The question was which of 12 crystals that contain germanium came to a band gap of 4.1 eV, within 0.2 eV. Candidates were calculated one after the other with mBJ in VASP. Structures used here came from an earlier relaxation with PBEsol. Listed below is the mean atomic mass of each candidate, known in advance.

\begin{tabular}{lrr}
\hline
candidate & structure & mean atomic mass (u) \\
\hline
ZnGeAs2 & I-42d & 72.0 \\
CdCuGeO4 & Pmc2\_1 & 44.7 \\
Zr2GeO6 & C2 & 39.0 \\
MgZnGeSnO6 & R3 & 37.7 \\
HfGe2SnO6 & I4/m & 53.8 \\
HfSiGeO6 & P2 & 41.7 \\
Ge4SnTe5 & Cm & 104.7 \\
SiGeN2O & P2\_1 & 28.9 \\
BeGeAsP & I2\_12\_12\_1 & 46.9 \\
MgGeAs2 & Pna2\_1 & 61.7 \\
SiGeSn2O8 & P1 & 38.8 \\
HfGeO4 & P2/c & 52.5 \\
\hline
\end{tabular}

Previous results for crystals that contain germanium had shown that the band gap was mostly smaller where the mean atomic mass was higher. This was used to pick candidates.

1. Run 1 was on CdCuGeO4. The band gap came to 2.4 eV.
2. Too low, so a crystal with a lower mean atomic mass was taken next: SiGeN2O (mean atomic mass 28.9 u). It gave 5.4 eV.
3. A linear estimate gave a mean atomic mass of about 35.7 u for the target. Among the remaining crystals, MgZnGeSnO6 (37.7 u) came nearest. It gave 4.1 eV.

That matched the target of 4.1 eV within the tolerance, and the search among crystals stopped here.